Among 9 crystals of three elements, an effective electron mass of 0.17 mₑ, within 0.01 mₑ, is sought. Each candidate is calculated in turn with r2SCAN in GPAW.

The minimum direct gap of each candidate, known from earlier calculations, is listed below.

| candidate | minimum direct gap (eV) |
|---|---|
| NaPbI3 (cubic perovskite) | 1.63 |
| SiCO4 (F-43m) | 6.30 |
| AlIn3O6 (R-3) | 2.37 |
| CaTiO3 (cubic perovskite) | 2.82 |
| AlPO4 (P6_422) | 6.30 |
| Si2SnO6 (C2) | 4.39 |
| Si3SnO8 (C2/m) | 4.35 |
| Li2SiN2 (I4/mmm) | 2.04 |
| MgSiO3 (R3c) | 6.61 |

Among crystals of three elements, those with a larger minimum direct gap have mostly had a larger effective electron mass in earlier results, and the search uses this.

First candidate: Li2SiN2. Its effective electron mass comes out as 0.37 mₑ. Too high. Next is a crystal with a smaller minimum direct gap: NaPbI3, at 1.63 eV. It gives 0.17 mₑ. The result is within the tolerance. This crystal is the one sought, found after two runs.